Using LAMMPS 22 Jul 2025 with EAM, runs at several values of the strain along [110] under uniaxial stress are made until the density of FeCoNi5Pt (P4/mmm) is within 0.005 g/cm³ of 11.103 g/cm³. Runs are available only at the following settings: -2.4, -1.2, 0, +1.2 and +2.4 %.

The first calculation is done at 0 % and comes out at 11.143 g/cm³. The value so far is too high. Since stretching a crystal usually lowers its density, the next setting to try is +1.2 %, and it gives 11.112 g/cm³. The direction was right, but the step was too small. At +2.4 %, further along, the result is 11.089 g/cm³. No setting meets the tolerance. The target of 11.103 g/cm³ lies between the results for +1.2 % and +2.4 %, but neither is close enough. The closest is +1.2 %, with 11.112 g/cm³. A straight line between the two results reaches 11.103 g/cm³ at about +1.7 %.